The task is to find a crystal among 10 crystals of space group Pa-3 whose minimum direct gap is 1.724 eV. A deviation of 0.200 eV is allowed. We calculate one candidate after another with HSE06@PBE in GPAW. The atomic positions and cells had already been relaxed with PBEsol.

The table below lists the candidates with their known mean atomic mass.

| candidate | mean atomic mass (u) |
|---|---|
| RuSe2 | 86.34 |
| AlHO2 | 15.00 |
| RuS2 | 55.06 |
| HfO2 | 70.16 |
| ZnSe2 | 74.44 |
| GaP | 50.35 |
| ZnN2O6 | 21.04 |
| PtAs2 | 114.97 |
| MgTe2 | 93.17 |
| MgS2 | 29.48 |

Earlier data on crystals of space group Pa-3 help here. In these, the minimum direct gap is mostly smaller where the mean atomic mass is higher. This tells us which candidate to try.

First comes RuS2. The calculated minimum direct gap is 1.936 eV.

The result is above the target. The next candidate should have a higher mean atomic mass. We take ZnSe2, whose mean atomic mass is 74.44 u. It gives 1.775 eV.

The value agrees with 1.724 eV within the tolerance. So this crystal is the one we wanted.